# Which pressure gives CoSi2 (fluorite) the minimum optical phonon frequency we want

I search for the pressure that gives CoSi2 (fluorite) a minimum optical phonon frequency of 360 cm⁻¹, within 2 cm⁻¹. The runs use PW91 in VASP. The available runs cover 0, 3, 6 and 12 GPa, with nothing in between.

At 0 GPa, the first run comes out at 319 cm⁻¹. A value below the target came from the very first run, which used an extreme setting. Only the settings on the opposite side are left, and 6 GPa is tried next, giving 341 cm⁻¹.

Drawing a straight line through the last two results, I expect the target near 11.2 GPa. I run the nearest available setting, 12 GPa, and get 360 cm⁻¹. That result is close enough to 360 cm⁻¹, and the search ends after three runs.